The question was which of 11 crystals that contain gallium has a band gap of 0.437 eV, within 0.100 eV. The band gap had to be calculated with PW91 in VASP for one candidate at a time.

For each candidate, the formation energy has been calculated previously and is given in the following table.

```
candidate         formation energy (eV/atom)
Sc2GaInO6 (R3)                       −2.6532
AlGa2As2N (Imm2)                     −0.3138
AlGa2InS6 (R3)                       −0.6430
Al2GaInO6 (R3)                       −2.4001
GaInAsP (R3m)                        −0.2575
YAlGa2N4 (Pm)                        −0.8858
GaF3 (R-3c)                          −2.6153
GaInBi2 (P4/mmm)                      0.0827
NbGa3 (I4/mmm)                       −0.2895
GaInP2 (P4/mmm)                       0.2028
GaInSb2 (P4/mmm)                      0.1086
```

The search was guided by a trend seen in earlier results for crystals that contain gallium, namely that a higher formation energy mostly comes with a smaller band gap. Starting with GaInP2, I obtained a band gap of 0.000 eV. This value is too low. A lower formation energy was called for, so I chose GaInAsP, at −0.2575 eV/atom, which gave 0.000 eV. That is too low, so I took a crystal with a lower formation energy next: AlGa2InS6, with a formation energy of −0.6430 eV/atom. It gave 0.702 eV. From a linear estimate through the last two results, a formation energy of about −0.4975 eV/atom would be needed. The nearest candidate left was AlGa2As2N, at −0.3138 eV/atom, giving 0.000 eV. I regret that the search ended without finding a crystal that meets the requirement. By the rule that guided it and by the results obtained, the formation energy of the wanted crystal should fall between −0.6430 eV/atom and −0.3138 eV/atom. No untried candidate lies in that interval. Of all the crystals computed, AlGa2InS6 came closest, with 0.702 eV.